Search over biaxial strain in the (001) plane for TaW7 (C2/m), target volume per atom 16.08 Å³ within 0.02 Å³, using PBE in CP2K 2026.2. Choice of setting is restricted to -2.25, -1.5, -0.75 and 0 %.

Beginning at 0 %: 16.23 Å³. The value is too high. Since stretching a crystal usually gives it more volume, the next setting is -1.5 %, which gives 15.97 Å³. A straight line through the last two results points to about -0.87 %. -0.75 % is the nearest setting and gives 16.09 Å³. The target of 16.08 Å³ is met within tolerance, so the search stops here.